We want to find the biaxial strain in the (001) plane at which Hf4Co4Si7 (I4/mmm) has a volume per atom of 13.467 Å³, give or take 0.030 Å³. To find it, we run PBE calculations in VASP. The available settings are limited to -3, -2, -1 and 0 %.

Starting at 0 %, the result is 13.891 Å³.

Our current value is too high, and stretching a crystal usually gives it more volume. The search therefore moves to −1 %, which gives 13.684 Å³.

Drawing a straight line through the last two results, we expect the target near −2.0 %. We take the closest available setting, −2 %, and get 13.482 Å³.

The result falls within the tolerance, so the search is finished after three runs.